**The share of Th replaced by La at which ThCdIr (P-62m) reaches a target volume per atom**

We search for the share of Th replaced by La that sets the volume per atom of ThCdIr (P-62m) to 21.909 Å³ within 0.030 Å³. Each run uses PBEsol in the unnamed plane-wave code. Calculations are available only at 0, 33.3, 66.7 and 100 %.

The first run, at 66.7 %, gives 22.099 Å³. The result lies above the target. A second run at 100 % is needed to find the direction. It yields 22.200 Å³.

The last two runs define a straight line. This line meets the target at about 4 %. We use 0 %, the nearest available setting, and obtain 21.697 Å³. A straight line through the last two runs reaches the target near 42 %. The nearest available setting is 33.3 %. It gives 21.918 Å³. With this result inside the tolerance, the search stops.